For SiC (P6_3mc), the biaxial strain in the (11-20) plane is varied until the density reaches 3.17 g/cm³ within 0.01 g/cm³. Each run is a PET-OMAD-S calculation in UPET 0.3.1. No values are stored for settings other than -1.6, -0.8, 0, +0.8 and +1.6 %.

The search opens with a run at 0 %, which gives 3.22 g/cm³.

The value so far is too high. Since stretching a crystal usually lowers its density, the next run uses +0.8 %, which gives 3.17 g/cm³.

This is within the tolerance, so the search ends here.